# Tuning the volume per atom of NaMgAs (P4/nmm) by biaxial strain in the (001) plane

At which biaxial strain in the (001) plane does the volume per atom of NaMgAs (P4/nmm) reach 24.2 Å³, within 0.1 Å³? Calculations with PBE in VASP 6.6.1 answer the question. Calculations are available only at -2.4, -1.2, 0, +1.2 and +2.4 %.

A first run at 0 % yields 23.4 Å³.

The value found up to this point is too low. Stretching a crystal usually gives it more volume, so the search moves to +1.2 %, where the result is 23.7 Å³.

The last two runs, joined by a straight line, point to about +3.2 %. The nearest setting on offer is +2.4 %. It gives 24.1 Å³.

Since the value is now within the tolerance, no further runs are needed. The search took three runs in all.